**Which strain along [001] under uniaxial stress gives Ga4NiCu4Ir (P4mm) the wanted mean nearest-neighbour distance**

To find the strain along [001] under uniaxial stress at which Ga4NiCu4Ir (P4mm) has a mean nearest-neighbour distance of 2.5299 Å (within 0.0008 Å), I ran SevenNet-l3i5 calculations in SevenNet. Runs are restricted to the following settings: -2.25, -1.5, -0.75 and 0 %.

The first run is at −1.5 % and gives 2.5190 Å.

So far the value is too low. The next setting follows from the fact that stretching a crystal usually moves its atoms apart, which points to −0.75 %. Its result is 2.5245 Å.

Linearly, the last two runs point to about −0.01 %. The nearest setting is 0 %, and the calculation there gives 2.5299 Å.

The value is acceptably close to 2.5299 Å, so no further runs are needed.